At what biaxial strain in the (001) plane does the minimum direct gap of Sn3Se2S4 (Cm) reach 1.057 eV within 0.007 eV? Runs with PBE+D3(BJ) in GPAW settle this. Calculations are available only at -2.25, -1.5, -0.75 and 0 %, so the answer must be chosen from these settings.

At -1.5 %, the starting point, the result is 0.979 eV. The value is too low so far, and the direction of change is not yet known, so 0 % is tried next. The result is 1.056 eV. The target of 1.057 eV is thereby reached within the tolerance, after two runs in total.